At which strain along [001] under uniaxial stress does the mean nearest-neighbour distance of Ba3Sn2As4 (P2_1/c) come to 2.8455 Å, within 0.0005 Å? I used PET-MAD-S 1.6+D3(BJ) calculations in UPET 0.3.1 to find out. I can only run the calculation at the following settings: 0, +1.2, +2.4 and +3.6 %.

The first run, at 0 %, gives 2.8394 Å. The current value is too low. From physics, stretching a crystal usually moves its atoms apart. The next setting is therefore +2.4 %, and there the value is 2.8455 Å. With this result the search is finished, after two runs in total.